## Search over strain along [100] under uniaxial stress for a given Fermi velocity of Al3Co (P4/mmm)

This search determines the strain along [100] under uniaxial stress that gives Al3Co (P4/mmm) a Fermi velocity of 5.383 ×10⁵ m/s within 0.020 ×10⁵ m/s. Each run is an RPBE calculation in GPAW. Results can be obtained for -1.2, 0, +1.2 and +2.4 %, and for no setting in between or beyond.

Starting at 0 %, the result is 5.696 ×10⁵ m/s. This is above the target, and one run does not show which direction lowers it, so a second run is made at +2.4 %. It gives 5.391 ×10⁵ m/s. The result lies close enough to the target of 5.383 ×10⁵ m/s, so no further run is needed.